The task is to find, among 13 crystals that contain arsenic, a crystal whose effective hole mass is 0.12 mₑ within 0.01 mₑ. The calculations use PBEsol in VASP. They are done one candidate at a time. The band gap of every candidate is known from earlier calculations. Here they are.

| candidate | band gap (eV) |
|---|---|
| Al4As3P (P3m1) | 1.562 |
| B6AsP5 (Cm) | 1.019 |
| Ga4AsP3 (P-43m) | 1.153 |
| Al3AsP2 (C222) | 1.213 |
| AlAgAs2P2 (C2) | 0.896 |
| Al5Ga2InSb2As6 (Pm) | 0.551 |
| Ga5InAs4P2 (R3) | 0.432 |
| Al3AsP2 (Cc) | 1.374 |
| GaInAsP (I2_12_12_1) | 0.376 |
| Al3InAs2P2 (P3m1) | 0.826 |
| ScAlGaInAs4 (Pm) | 0.583 |
| Al3B2As3P2 (R3m) | 0.421 |
| Ga5BAs6 (Pmm2) | 0.513 |

For crystals that contain arsenic, band gap and effective hole mass tend to rise together. A larger band gap mostly means a larger effective hole mass. This trend steers the search.

Starting with GaInAsP, we obtain 0.08 mₑ. The last result is too low. So the next candidate has a larger band gap: Ga5BAs6, at 0.513 eV. It gives 0.10 mₑ. The linear estimate from the last two results is a band gap of about 0.650 eV. Among the remaining candidates, ScAlGaInAs4 is nearest, with 0.583 eV. The result is 0.13 mₑ. That crystal meets the target of 0.12 mₑ. The search ends after three runs.